## Finding the strain along [001] under uniaxial stress that gives Pd4Pt2Si2Ge (Amm2) a chosen mean nearest-neighbour distance

The goal here is to find the strain along [001] under uniaxial stress at which Pd4Pt2Si2Ge (Amm2) has a mean nearest-neighbour distance of 2.4652 Å, within 0.0005 Å. We answer this with PBE, using the unnamed code. You may choose only among -1.6, -0.8, 0, +0.8 and +1.6 %, since no other settings can be run.

A first calculation at 0 % yields 2.4699 Å. That is too high. To find out which way to move, a second run at −1.6 % is needed. It gives 2.4758 Å. Following a straight line through the last two points, the target should lie near +1.27 %. So the next run is at +1.6 %, the closest setting, and gives 2.4650 Å. That is close enough to 2.4652 Å, and no further runs are needed.